Setting the band gap of SiGeS4 (I-4) by biaxial strain in the (001) plane

The question is at which biaxial strain in the (001) plane the band gap of SiGeS4 (I-4) reaches 2.42 eV, within 0.01 eV. I answered it with PBE calculations in GPAW. Before these calculations, the structures were relaxed with PBEsol. The settings available to me are -1, 0, +1 and +2 %, and nothing in between.

Starting at 0 %, I got 2.33 eV. That lies below the target. A second run at -1 % was needed to find the direction. It gives 2.28 eV. The linear estimate from the last two runs is about +1.8 %. I used +2 %, the closest setting, and got 2.42 eV. This one is within the tolerance. The search is finished.